Adjusting the biaxial strain in the (0001) plane to give GaN (wurtzite) a chosen band gap

The aim is a band gap of 2.150 eV for GaN (wurtzite), within 0.020 eV, by changing the biaxial strain in the (0001) plane. Each setting was calculated with LAK, using VASP. Keep in mind that we can only run the calculations at 0, +0.8, +1.6 and +2.4 %, so the answer has to be one of those settings.

The first run, at 0 %, gives 2.514 eV. Starting at an extreme setting has a useful consequence here: the value was too high, so every remaining candidate lies on the same side. The next run used +1.6 % and returned 2.264 eV. From the last two runs, a linear estimate gives about +2.33 %. Taking the nearest available setting, +2.4 %, the result is 2.138 eV. That is close enough to 2.150 eV, so no further runs were needed.